# Searching crystals of three elements for a chosen minimum direct gap

In this example we search among 14 crystals of three elements. The goal is a minimum direct gap of 3.960 eV, within 0.200 eV. We run PBEsol0 calculations in VASP, one candidate after another. All structures had been relaxed in advance. That relaxation used PBEsol, a different method.

Here are the candidates with their mean atomic mass. These values are known in advance.

| candidate | structure | mean atomic mass (u) |
|---|---|---|
| GaInAs2 | R3m | 83.60 |
| MgHgSe2 | P-4m2 | 95.71 |
| TiZnCl6 | R-3 | 40.74 |
| Mg5Te4S | R3m | 66.40 |
| ScCuS2 | P3m1 | 43.16 |
| GaIn2N3 | I4/mmm | 56.90 |
| MgSnO3 | R-3 | 38.20 |
| Pb2TeSe | P3m1 | 155.24 |
| ScGaO3 | R32 | 32.54 |
| TaBiO4 | I4_1/a | 75.65 |
| Mg2Hg3Te5 | Imm2 | 128.84 |
| SiGeSn2 | R3m | 84.53 |
| Ga4InP5 | I-4 | 54.86 |
| Cu3AgO2 | Cmce | 55.08 |

The mean atomic mass is a good guide here. For crystals of three elements, earlier results show that a higher mean atomic mass mostly means a smaller minimum direct gap. We choose candidates with this in mind.

Our first choice is GaInAs2. For it we obtain 1.045 eV.

The result is below what we want. We turn to ScGaO3, which has a lower mean atomic mass of 32.54 u. Its calculation gives 6.386 eV.

By a straight line through the last two points, the target lies near 55.73 u in mean atomic mass. Cu3AgO2 (55.08 u) is nearest and gives 2.561 eV.

A linear estimate from the last two results places the target near a mean atomic mass of 46.84 u. The closest remaining candidate is ScCuS2, at 43.16 u, giving 3.337 eV.

A straight line through the last two results puts the target at a mean atomic mass of about 33.59 u. Of the remaining candidates, MgSnO3 comes nearest (38.20 u), and it gives 5.249 eV.

The value lies above the target. The next candidate should have a higher mean atomic mass. TiZnCl6 has 40.74 u, and it gives 3.860 eV.

We are done. TiZnCl6 gives 3.860 eV, close enough to 3.960 eV. In total we needed six runs.